This search determines the strain along [100] under uniaxial stress that gives LaLuO3 (C2/m) a band gap of 4.18 eV within 0.01 eV. Each run is an r2SCAN+rVV10 calculation in VASP 6.6.1. The calculations use geometries relaxed earlier with r2SCAN. The available settings are limited to -1, 0, +1 and +2 %.

The initial run is at 0 %. It gives 4.24 eV. A second run at -1 % is needed to establish the direction, since the first value is too high. It gives 4.28 eV. The last step went the wrong way, so the next run is at +1 %, on the other side. It gives 4.22 eV. From a straight line through the two latest points, the target lies at about +2.3 %. At +2 %, the nearest setting, the result is 4.18 eV. The result lies close enough to the target of 4.18 eV, so no further run is needed.